### Choosing among crystals of four elements by effective hole mass

We search 11 crystals of four elements for an effective hole mass of 0.568 mₑ, with a tolerance of 0.040 mₑ, calculating one candidate at a time with PBE+D3(BJ) in GPAW.

From previous calculations we already know the band gap of each candidate. These values are collected in the following table.

| candidate | structure | band gap (eV) |
|---|---|---|
| MgCdSeS | P3m1 | 1.290 |
| K2SrH2Br2 | P4/mmm | 2.960 |
| AgBiSCl2 | Cmcm | 1.114 |
| Ga2In6Se5S3 | Pm | 0.563 |
| PtSn3Se3S5 | Pm | 0.423 |
| GaB3P2N2 | Pmm2 | 0.324 |
| W3MoTe4Se4 | Cm | 0.620 |
| Bi4Se3SCl4 | Pm | 1.673 |
| TiHgBi2O6 | P4mm | 1.862 |
| Sb2SeSI2 | P2_1/m | 1.361 |
| Ga2InSe2S | Cm | 0.803 |

Earlier results for crystals of four elements show that those with a larger band gap mostly have a larger effective hole mass, and we use this to guide the choice.

First, W3MoTe4Se4 is calculated, giving an effective hole mass of 1.272 mₑ. The result is above the target, so we move to a crystal with a smaller band gap. We choose GaB3P2N2 (0.324 eV), which gives 0.532 mₑ. That matches the target of 0.568 mₑ within the tolerance, and the search is complete after two runs.